# Which pressure gives HfTi2CN2 (Immm) the wanted volume per atom

Which pressure puts the volume per atom of HfTi2CN2 (Immm) at 10.279 Å³, allowing 0.030 Å³ either way? Runs with PBE in VASP provide the answer. Runs were possible at a fixed set of values, namely 0, 4, 8, 12 and 16 GPa.

A first run at 0 GPa returns 10.596 Å³.

A known effect guides the next step: pressure lowers the volume per atom. The value so far is too high. So the search moves to 8 GPa. That run gives 10.290 Å³.

That counts as a match for 10.279 Å³. The search stops after two runs.